Tuning the Fermi velocity of TaNbW2 (P2/m) through the biaxial strain in the (001) plane

We searched for the biaxial strain in the (001) plane that gave TaNbW2 (P2/m) a Fermi velocity of 5.9 ×10⁵ m/s, within 0.1 ×10⁵ m/s. The calculations used PBE in VASP 6.6.1. The answer had to come from runs at -2.4, -1.6, -0.8 and 0 %. Those were the only settings allowed.

We started at -1.6 %. The result was 5.7 ×10⁵ m/s.
The value lay below the target. One run could not tell us which way to move. At -2.4 %, we got 5.9 ×10⁵ m/s.
This lay within the tolerance of the target, so we stopped.